## Strain along [1-100] under uniaxial stress as a control parameter for the minimum direct gap of SiC (P6_3mc)

The minimum direct gap of SiC (P6_3mc) was calculated with VASP 6.6.1 at the PW91 level for several values of the strain along [1-100] under uniaxial stress, until a value of 3.308 eV was reached within 0.005 eV. No runs are possible at settings other than 0, +0.8, +1.6 and +2.4 %.

At 0 %, a value of 3.369 eV was obtained. The first run sat at the edge of the available settings and exceeded the target. The search therefore moved inward to +0.8 %, where the result was 3.337 eV.

Linear estimation from the last two runs gives approximately +1.53 %. The calculation was therefore performed at +1.6 %, the nearest setting available, and gave 3.305 eV. The target of 3.308 eV is thus met within the tolerance, and the search was concluded after three runs.